Finding the pressure at which Sr2ZrHfO6 (P4/mmm) reaches a target lattice parameter c

At which pressure does the lattice parameter c of Sr2ZrHfO6 (P4/mmm) come to 8.30 Å, within 0.01 Å? This is determined with SevenNet-l3i5 in SevenNet. The accessible settings are limited to 0, 2.5, 5 and 10 GPa.

The first run, at 0 GPa, gives 8.34 Å. The value so far is too high. Since pressure usually shortens the lattice parameters, the next setting is 2.5 GPa, which gives 8.30 Å. This lies within tolerance, so the search stops after two runs.